Task: among 9 crystals that contain yttrium, find one with a mean nearest-neighbour distance of 2.239 Å, within 0.030 Å. The mean nearest-neighbour distance is calculated one candidate at a time with PBE in VASP. Already at hand is the mean atomic mass of every candidate:

```
candidate          mean atomic mass (u)
LuYO3 (P-3m1)                        62
YAl4N5 (I4/m)                        27
LuYTaNbO8 (P2)                       55
YGa6 (Pm-3m)                         72
YAsO4 (I4_1/amd)                     38
KYTi2O6 (P4/mmm)                     32
YCu (CsCl type)                      76
Y2ScAlO6 (P4/mmm)                    35
YInSb2N4 (Pmm2)                      63
```

Earlier results for crystals that contain yttrium show that a higher mean atomic mass mostly goes with a larger mean nearest-neighbour distance. This guides the choice.

1. To begin, LuYTaNbO8 was calculated. It gives 1.982 Å.
2. The last result is below the target, so the search moves to a higher mean atomic mass. YGa6, with 72 u, gives 2.607 Å.
3. Joining the last two results by a straight line points to a mean atomic mass of roughly 62 u. LuYO3 lies nearest with 62 u and yields 2.249 Å.

This is the crystal that was looked for.